Calculations with LDA in GPAW are used to find out which pressure brings the minimum direct gap of Al5InN6 (P3m1) to 1.55 eV, to within 0.01 eV. The crystal structures used here had been relaxed beforehand with a different method, PBEsol. No settings other than 0, 5, 10, 15 and 20 GPa can be used in the calculations.

The search starts at 0 GPa, where the result is 1.49 eV.

Since the first result was too low and it came from the setting at the very end of the range, the search had to move in the only direction left. This led to 5 GPa, which gave 1.52 eV.

Following a straight line through the last two points, the target should be reached at about 10.0 GPa. At 10 GPa, the closest setting available, the result is 1.55 eV.

With this value inside the tolerance, the search is finished.